Search among 11 crystals that contain silicon for a volume per atom of 9.15 Å³, within 0.20 Å³. Method: r2SCAN in VASP, one candidate per run. Known mean atomic mass for all candidates:

```
candidate    structure  mean atomic mass (u)
HfTi2MoSi4        Pmmm                    60
ScSiO             R-3m                    30
Si3Ge2Sn3           P1                    73
CoNiPd2Si8        Pmmm                    46
ZrSiO4          P2_1/c                    31
HfSiO4          I4_1/a                    45
CoNi4PdSi12       Cmmm                    41
Hf3Si5C8           P-4                    48
TiSiO4          I4_1md                    23
SiO2              Pa-3                    20
NiPd2IrSi8        P2/m                    57
```

For crystals that contain silicon, earlier results indicate that mean atomic masses and volumes per atom mostly rise together. Candidates are chosen accordingly. First candidate: Hf3Si5C8. Its volume per atom is 12.27 Å³. Above target. ZrSiO4, whose mean atomic mass is lower at 31 u, gives 10.06 Å³. Linear estimate: target at mean atomic mass ≈ 24 u. The closest remaining candidate, TiSiO4 at 23 u, gives 9.10 Å³. This crystal matches the target of 9.15 Å³. The search ends after three runs.